## Searching crystals of space group I-4m2 for a crystal with a given elastic constant C11

We search 11 crystals of space group I-4m2 for one with an elastic constant C11 of 136.8 GPa, within 10.0 GPa, and calculate the elastic constant C11 with MACE-MPA-0 in MACE 0.3.16 for one candidate at a time.

The candidates and their formation energies, known from earlier calculations, appear in the table.

| candidate | formation energy (eV/atom) |
|---|---|
| ScTaO4 | -3.37 |
| SiGeO4 | -2.20 |
| AlGa4As4P | -0.39 |
| BaCuRuAs2 | -0.50 |
| Ga2BSbAs2 | 0.02 |
| MgGaCu2 | -0.11 |
| GaIn2Sb3 | -0.13 |
| AlGa2N3 | -0.83 |
| AlIn2N3 | -0.40 |
| TaNbB2O8 | -2.75 |
| CaNiCuP2 | -0.71 |

Earlier results for crystals of space group I-4m2 show that those with a higher formation energy mostly have a lower elastic constant C11, and this guides the choice.

The search begins with TaNbB2O8. Its elastic constant C11 is 439.5 GPa.

The result is too high, so we move to a crystal with a higher formation energy: Ga2BSbAs2, with 0.02 eV/atom. It gives 88.8 GPa.

A linear estimate from the last two results suggests a formation energy of roughly -0.36 eV/atom. The closest remaining candidate is AlGa4As4P, with -0.39 eV/atom, whose calculation yielded 130.6 GPa.

With this result the crystal matches 136.8 GPa, and the search stops after three runs.